Among 10 crystals of space group P3m1, one with a maximum zone-centre phonon frequency without LO shift of 372 cm⁻¹ to within 20 cm⁻¹ was sought. Candidates were calculated one at a time with r2SCAN in GPAW.

The mean nearest-neighbour distance of each candidate, known from earlier calculations, is listed in the following table.

```
candidate,mean nearest-neighbour distance (Å)
AlGaInAs3,2.48
CdZnS2,2.38
MgSiSb2,2.61
Zn3HgSe4,2.47
HgCdTe2,2.84
MgSiP2,2.27
GaBP2,2.09
CdHg2Se3,2.67
SrAlGeH,2.12
MgSiAs2,2.38
```

Since, for crystals of space group P3m1, a larger mean nearest-neighbour distance has mostly been found together with a lower maximum zone-centre phonon frequency without LO shift, this trend served as a guide for the choice. Calculation starts with CdHg2Se3, which gives 183 cm⁻¹. Since the value falls short, a candidate with a smaller mean nearest-neighbour distance comes next. That is AlGaInAs3 (2.48 Å), which gives 362 cm⁻¹. The search thus ends with this crystal, which meets the target within the tolerance.